We are looking among 14 crystals of space group R3m for one with an elastic constant C13 of 85 GPa, give or take 3 GPa. Each candidate is calculated separately with MACE-MPA-0+D3(BJ) in MACE. Here is the volume per atom of each candidate, as found in earlier calculations.

```
candidate,volume per atom (Å³)
Zn2Cd2Te3Se,30.279
Al2AsP,21.353
GaIn4As5,27.621
Cd2PbI6,37.088
Zn2Ga2CdO6,12.027
AlGaIn3N5,13.688
In4Se3S,29.450
AlSe,24.531
Zn4TeSe3,24.165
InSe,30.186
Al2SbAs,25.492
LiBrO3,16.577
Li4GaIn3Se8,24.916
CuSiPS,17.280
```

The choice follows a trend seen for crystals of space group R3m. Earlier results show that a larger volume per atom mostly comes with a lower elastic constant C13. We start with Cd2PbI6: 7 GPa. That is too low, so the next pick has a smaller volume per atom: CuSiPS, at 17.280 Å³. It gives 74 GPa. Drawing a line through the last two points, the target sits near a volume per atom of 14.028 Å³. AlGaIn3N5 comes closest with 13.688 Å³ and gives 75 GPa. Too low, which points to a smaller volume per atom. Zn2Ga2CdO6, at 12.027 Å³, gives 103 GPa. Look at the interval first. The rule and the results put the wanted volume per atom between 12.027 Å³ and 13.688 Å³. Then look at what is still untried: none of it lands in that interval. That leaves AlGaIn3N5 as the closest result, at 75 GPa, after four runs.